This workflow looks for the biaxial strain in the (010) plane that brings the minimum direct gap of Al3InO6 (Cm) to 4.18 eV, with a tolerance of 0.02 eV. The calculations use r2SCAN in VASP. Runs are available only at the following settings: 0, +0.8, +1.6 and +2.4 %.

At 0 %, the first calculation gives 4.26 eV. With the first run at the edge of the available settings already too high, the search can only continue in one direction. It proceeds to +1.6 %, where the result is 4.08 eV. The last two results define a straight line that reaches the target at about +0.71 %. Since the closest setting available is +0.8 %, the next run uses it and gives 4.17 eV. That is close enough to the target of 4.18 eV, and the search stops after three runs.

For reference, the following table gives each run in sequence, as it was performed.

| strain (%) | minimum direct gap (eV) |
|---|---|
| 0 | 4.26 |
| 1.6 | 4.08 |
| 0.8 | 4.17 |